### A crystal with the wanted mean nearest-neighbour distance among crystals that contain titanium

Here is how I searched 12 crystals that contain titanium for a mean nearest-neighbour distance of 2.4702 Å, within 0.0300 Å. The runs used MS-B86bl in VASP, one candidate at a time. For guidance I used the mean atomic mass, which is known for all of them:

| candidate | mean atomic mass (u) |
|---|---|
| Ba2TiNbO6 (Fm-3m) | 51 |
| TiN (zinc blende) | 31 |
| Ti2RuSi2 (P4/mbm) | 51 |
| TiTa (P4/nmm) | 114 |
| Ti3SnO8 (Immm) | 33 |
| Ti2IrSi2 (P4/mbm) | 69 |
| TiNb (P-3m1) | 70 |
| TiPd3Si8 (Pm-3m) | 49 |
| TiSi3O8 (Pmmm) | 22 |
| BaTiO3 (R3m) | 47 |
| Ti2TaMo3 (P4/mmm) | 94 |
| TiPd7 (Fm-3m) | 99 |

The choice follows a trend seen for crystals that contain titanium: where the mean atomic mass is higher, the mean nearest-neighbour distance is mostly larger too. The first candidate was Ba2TiNbO6. Its mean nearest-neighbour distance came out at 2.2032 Å. That is too low, so I picked a crystal with a higher mean atomic mass: TiNb, at 70 u. It gave 2.8771 Å. The result was above the target. So I went to a lower mean atomic mass and chose Ti2IrSi2 (69 u). That gave 2.4616 Å. That matches 2.4702 Å within the tolerance. This is the one. It took three runs.